Target: a density of 4.157 g/cm³, within 0.100 g/cm³, among 10 crystals that contain oxygen. Each candidate is calculated separately with r2SCAN in VASP 6.6.1. Known mean atomic mass for all candidates:

| candidate | mean atomic mass (u) |
|---|---|
| MgSnO3 (Pnma) | 38 |
| Sr3ZrRuO7 (I4mm) | 47 |
| Si2Sb3AsO14 (P3) | 36 |
| Ca2Cr2O5 (P4/mmm) | 29 |
| Ba2HfGeO6 (P4/mmm) | 62 |
| Ba2RuBiO6 (Fm-3m) | 68 |
| LaCrTeO6 (P-31m) | 46 |
| LuScTi2O7 (C2/m) | 39 |
| MgCdWGeO6 (R3) | 49 |
| Pb2SO5 (C2/m) | 66 |

Earlier results for crystals that contain oxygen show that those with a higher mean atomic mass mostly have a higher density as well. That guides which candidate to try.

I started with LuScTi2O7, which gives a density of 4.712 g/cm³. The result is above the target, so the next candidate should have a lower mean atomic mass. Si2Sb3AsO14 has 36 u and comes out at 4.224 g/cm³. So this crystal is the one, and no further candidates need checking.